The target was a longitudinal speed of sound of 4.60 km/s, within 0.10 km/s, and the candidates were 13 crystals of four elements. I calculated them one at a time with PET-MAD-S 1.6 in UPET. The volume per atom of each candidate was already known from earlier calculations:

```
candidate            volume per atom (Å³)
Ta2Nb5VN8 (P3m1)                   12.716
ZrTa2MoSi2 (Fmm2)                  16.304
CaAl4PbSe8 (P422)                  25.904
La2MgCdAg4 (P4/mmm)                23.318
Hf4Ta2NbC7 (C2/m)                  11.816
Cu2AgPSe4 (I-42m)                  21.798
CsSr2AsI2 (P-6m2)                  40.825
Cs2SrPbF6 (Fm-3m)                  22.074
Rb12IBr10Cl (C2/m)                 35.725
Hg10TeSe8S (Cm)                    29.938
Mg2Cu4Se3S3 (P3m1)                 20.378
Zr2HfTi2N5 (R-3m)                  11.026
Ca3Ag3As2P (P-6)                   20.845
```

Among crystals of four elements, earlier results showed volume per atom and longitudinal speed of sound mostly moving in opposite directions: a larger volume per atom usually meant a lower longitudinal speed of sound. This guided the choice.

I started with Cu2AgPSe4, which gave 4.00 km/s.

The result fell short, so the next pick was ZrTa2MoSi2, which has a smaller volume per atom (16.304 Å³). That gave 5.27 km/s.

From a linear estimate based on the last two results, the target corresponded to a volume per atom of roughly 19.202 Å³. The closest remaining candidate was Mg2Cu4Se3S3, at 20.378 Å³, which gave 4.57 km/s.

That was within the tolerance of the target, so this crystal was the one I was looking for.